Pressure required for a target lattice parameter a in Al2SbAs (P4/mmm)

This section finds, by r2SCAN calculations in VASP 6.6.1, the pressure at which the lattice parameter a of Al2SbAs (P4/mmm) comes within 0.003 Å of 3.898 Å. Calculations are available only at 0, 1, 2 and 4 GPa.

The search begins at 0 GPa with a result of 3.915 Å. The result is too high. The next setting, 1 GPa, was taken on the side indicated by the fact that pressure usually shortens the lattice parameters. It gave 3.899 Å. The deviation from the target 3.898 Å is within the tolerance, so the search stops here.